Finding the strain along [110] under uniaxial stress that gives BaO2 (I4/mmm) a target transverse strain

You vary the strain along [110] under uniaxial stress for BaO2 (I4/mmm) until its transverse strain comes to 0.325 % within 0.030 %. The calculations run in Quantum ESPRESSO with PBEsol+D3(BJ). You can run the calculation only at -1.5, -0.75, +0.75 and +1.5 %.

You start at +0.75 % and obtain -0.152 %.

The current value is too low. From physics we know that a crystal that is stretched in one direction usually shrinks across it, so -1.5 % is the sensible next choice. It yields 0.330 %. The value is within the tolerance, and the search ends after two runs.